PBE calculations in VASP are used to find the biaxial strain in the (001) plane at which the density of AlGa2As3 (I-4m2) equals 4.523 g/cm³ to within 0.007 g/cm³. Runs are available at 0, +1, +2 and +3 % and at no other settings.

Starting at 0 %, we get a result of 4.572 g/cm³. The value obtained so far is too high. Since stretching a crystal usually lowers its density, the next run uses +1 %, which gives 4.522 g/cm³. This is within the tolerance, so the search is complete.